Which of the 11 crystals that contain silicon has a Young's modulus of 58.17 GPa, give or take 10.00 GPa? I checked one candidate at a time with GFN1-xTB calculations in tblite. Earlier calculations already give the mean nearest-neighbour distance of every candidate, listed below.

<table>
<tr><th>candidate</th><th>structure</th><th>mean nearest-neighbour distance (Å)</th></tr>
<tr><td>NbSi5C6</td><td>P3m1</td><td>1.9381</td></tr>
<tr><td>ZrSi5N8</td><td>Pm</td><td>1.7740</td></tr>
<tr><td>Co3PdSi4</td><td>Pm</td><td>2.3579</td></tr>
<tr><td>Si8GeSnC10</td><td>P1</td><td>1.9272</td></tr>
<tr><td>TaSi3Ge3C</td><td>P3m1</td><td>2.2384</td></tr>
<tr><td>Si5Sn2Pb</td><td>Cm</td><td>2.4975</td></tr>
<tr><td>HfSi4C5</td><td>P3m1</td><td>1.9517</td></tr>
<tr><td>TaSi3Ge3C</td><td>Cm</td><td>2.1366</td></tr>
<tr><td>SiC3</td><td>Imm2</td><td>1.6414</td></tr>
<tr><td>SiC</td><td>I2_12_12_1</td><td>1.8186</td></tr>
<tr><td>Si9Sn</td><td>R3m</td><td>2.4264</td></tr>
</table>

The guide here was a trend from earlier results for crystals that contain silicon, in which a larger mean nearest-neighbour distance mostly comes with a lower Young's modulus.

HfSi4C5 came first and gave 124.21 GPa.

That is too high, so the next candidate needed a larger mean nearest-neighbour distance: TaSi3Ge3C (Cm), with 2.1366 Å. It gave 56.74 GPa.

The target is met by TaSi3Ge3C (Cm), with 56.74 GPa, and the search needed two runs.